Share of Ba replaced by Sc required for a target lattice parameter c in BaSi2 (CdI2 type)

The question was at which share of Ba replaced by Sc the lattice parameter c of BaSi2 (CdI2 type) reached 5.0176 Å, within 0.0100 Å. It was answered with PBEsol calculations in the unnamed plane-wave code. Runs were available for 0, 11.11, 16.67 and 25 %, and only for these.

Starting at 11.11 %, the calculation returned 5.1057 Å. The value was above the target. With one run only the direction was unknown, so 16.67 % was tried next, giving 5.0209 Å. The search ended here, since the result was within the tolerance.